The biaxial strain in the (0001) plane at which AlGa3O6 (R3) reaches the wanted effective hole mass

Our aim was to tune the biaxial strain in the (0001) plane until the effective hole mass of AlGa3O6 (R3) came within 0.01 mₑ of 1.56 mₑ. All runs were done in SIESTA 5.4.2 with LDA. Only the settings -1.5, 0, +1.5 and +3 % were possible for the runs.

At -1.5 %, the result is 1.36 mₑ. The value from the first run, at the extreme setting, was too low. With only one direction left to go, we moved on to +1.5 %. This run gave 1.56 mₑ. This meets the target of 1.56 mₑ within the tolerance, which ends the search.